Which of 10 germanium vacancies has a defect formation energy of 8.0 eV, within 0.4 eV? The defect formation energy is calculated for one candidate at a time with PBE in the unnamed plane-wave code.

The following values of outward shift of the neighbours come from earlier calculations on the candidates.

<table>
<tr><th>candidate</th><th>crystal structure</th><th>defect</th><th>mean outward shift of neighbours (Å)</th></tr>
<tr><td>Cr2MoGe6</td><td>C222</td><td>Ge vacancy (next to 2 Cr, 5 Ge and 3 Mo), cell of 35 atoms</td><td>-0.1</td></tr>
<tr><td>Ge3Pb</td><td>P-4m2</td><td>Ge vacancy (next to 2 Ge and 2 Pb), cell of 31 atoms</td><td>-0.4</td></tr>
<tr><td>GeSnO4</td><td>P2_1/c</td><td>Ge vacancy, cell of 35 atoms</td><td>0.1</td></tr>
<tr><td>GeSn</td><td>Pmma</td><td>Ge vacancy, cell of 31 atoms</td><td>-0.5</td></tr>
<tr><td>GaAuGeTe4</td><td>I-4</td><td>Ge vacancy, cell of 34 atoms</td><td>-0.2</td></tr>
<tr><td>HfGeO4</td><td>Cmmm</td><td>Ge vacancy, cell of 47 atoms</td><td>0.3</td></tr>
<tr><td>Ge2SiN4</td><td>Cc</td><td>Ge vacancy (site 1 of 2), cell of 27 atoms</td><td>0.0</td></tr>
<tr><td>Mg2SiGeO6</td><td>R3</td><td>Ge vacancy, cell of 39 atoms</td><td>0.2</td></tr>
<tr><td>Ti9WGe6</td><td>Amm2</td><td>Ge vacancy (site 4 of 4), cell of 31 atoms</td><td>-0.1</td></tr>
<tr><td>GePb3C2</td><td>P3m1</td><td>Ge vacancy, cell of 23 atoms</td><td>-0.3</td></tr>
</table>

The choice is guided by a trend seen in earlier results for germanium vacancies: those with a larger outward shift of the neighbours mostly show a higher defect formation energy. Starting with the Ge vacancy in GaAuGeTe4, the defect formation energy comes out at 1.9 eV. The value falls short of the target. Next is the Ge vacancy in GeSnO4, which has a larger outward shift of the neighbours (0.1 Å), and it gives 11.2 eV. On a straight line through the two latest results, the target corresponds to an outward shift of the neighbours near 0.0 Å. Next is the Ge vacancy in Ge2SiN4, the closest of those left at 0.0 Å. It gives 7.8 eV. This is the crystal the search was looking for, found after three runs.